**Search among crystals of space group Amm2 that contain phosphorus for a target longitudinal speed of sound**

Aim of this series: pick out, from 8 crystals of space group Amm2 that contain phosphorus, a crystal with a longitudinal speed of sound of 4.928 km/s within 0.100 km/s, calculating one candidate at a time with PET-MAD-S 1.6 in UPET 0.3.1. The volume per atom of each candidate was already known from earlier calculations:

| candidate | volume per atom (Å³) |
|---|---|
| Al4As3P | 22.314 |
| SrCa3Zn2P4 | 26.792 |
| Ga4As3P | 22.157 |
| AlGa3Sb2P2 | 24.407 |
| In3BiAs3P | 29.764 |
| In4As3P | 27.726 |
| K5PS4Cl2 | 30.507 |
| AlInB2P4 | 16.773 |

Among crystals of space group Amm2 that contain phosphorus, a larger volume per atom had mostly gone with a lower longitudinal speed of sound in earlier results. The search was steered by this.

The search began with K5PS4Cl2. Result: 3.555 km/s. Too low, so a crystal with a smaller volume per atom was taken next: SrCa3Zn2P4 (volume per atom 26.792 Å³). It gave 4.724 km/s. The last result was below the target. Next was AlGa3Sb2P2, chosen for its smaller volume per atom of 24.407 Å³, and it gave 4.905 km/s. The value fell within the tolerance, so the search ended with this crystal.